Here is a search problem. For Co2Ni2Si3Ge (Pm), at which biaxial strain in the (001) plane does the density come to 6.536 g/cm³ within 0.008 g/cm³? The runs use PBE in VASP. The available settings are limited to 0, +0.8, +1.6 and +2.4 %.

We start at 0 %. The result is 6.592 g/cm³. The current value is too high, and stretching a crystal usually lowers its density. Both together point to +1.6 % as the next setting. Running it gives 6.482 g/cm³. A linear estimate from the last two runs puts the target at roughly +0.81 %. The nearest setting we can use is +0.8 %, which gives 6.536 g/cm³. That is within the tolerance of the target, so no further runs are needed.